The search asks which of 11 films with (100) faces has an ionisation energy of 5.96 eV, within 0.09 eV. The ionisation energy is calculated with HSE06@PBE in GPAW 26.7.0, one candidate at a time. The calculations start from crystal structures that had previously been relaxed with PBEsol.

Earlier calculations supply the band gap of the candidates, and the table below gathers these values.

| candidate | crystal structure | film | band gap (eV) |
|---|---|---|---|
| GaIn2P3(100) | Imm2 | 4.0 Å | 2.459 |
| Ga3AsP2(100) | I-4m2 | 3.9 Å | 2.491 |
| K2PtH4(100) | I4/mmm | 8.5 Å | 3.845 |
| Na2MgCl4(100) | Pbam | 13.7 Å | 5.252 |
| BaCa2As2(100) | Cmc2_1 | 4.6 Å | 1.269 |
| Mg2HgTe2Se(100) | Imm2 | 9.0 Å | 2.242 |
| ZrGeO4(100) | Cmmm | 13.1 Å | 2.861 |
| Ga2AsP(100) | Pmn2_1 | 7.9 Å | 1.710 |
| Cd3Te2Se(100) | I-4m2 | 6.8 Å | 2.066 |
| GaInTe5(100) | I-4 | 7.9 Å | 1.881 |
| Al2Ga2P2NCl3(100) | – | 10 Å, N at the surface | 3.025 |

In earlier results for films with (100) faces, a higher ionisation energy mostly appears together with a larger band gap, and the search used this relation to decide which candidates to calculate. The first candidate is GaInTe5(100), which gives 5.71 eV. Since the value lies below the target, the search moves to a larger band gap and takes Cd3Te2Se(100) (2.066 eV), which yields 5.71 eV. The result is too low. A crystal with a larger band gap is chosen next, namely Mg2HgTe2Se(100), with 2.242 eV, and the calculation gives 5.91 eV. This crystal is therefore the one the search was looking for, found after three runs.